## Which of the crystals that contain gallium has the wanted maximum zone-centre phonon frequency without LO shift

We search 10 crystals that contain gallium for one whose maximum zone-centre phonon frequency without LO shift equals 312.7 cm⁻¹ within 10.0 cm⁻¹. Each candidate in turn gets a calculation with PET-OMat-S in UPET.

Earlier calculations provide the following values of the volume per atom for the candidates.

\begin{tabular}{lr}
\hline
candidate & volume per atom (Å³) \\
\hline
Ga2Ru3Sb2 (C2/m) & 19.1 \\
Ti4GaBiC2 (P-6m2) & 15.0 \\
Sc3Ga2N5 (C2/m) & 10.9 \\
GaInN2 (Cm) & 13.8 \\
GaIn2BBi4 (P3m1) & 33.7 \\
AlGaSbAs (P3m1) & 26.8 \\
Sc5GaN6 (C2/m) & 11.3 \\
AlGa3In2N6 (Cm) & 12.9 \\
Y2Sc4GaN7 (R3m) & 12.2 \\
AlGa2InSb4 (Cm) & 31.6 \\
\hline
\end{tabular}

Earlier results for crystals that contain gallium guide the search. In these crystals, the maximum zone-centre phonon frequency without LO shift is mostly lower when the volume per atom is larger. Starting with GaInN2, we find a maximum zone-centre phonon frequency without LO shift of 639.3 cm⁻¹. The result lies above the target. We therefore turn to AlGa2InSb4, whose volume per atom of 31.6 Å³ is larger, and obtain 296.6 cm⁻¹. The value falls short, so the search moves to a smaller volume per atom. AlGaSbAs, at 26.8 Å³, returns 312.4 cm⁻¹. This crystal is therefore the one the search looks for.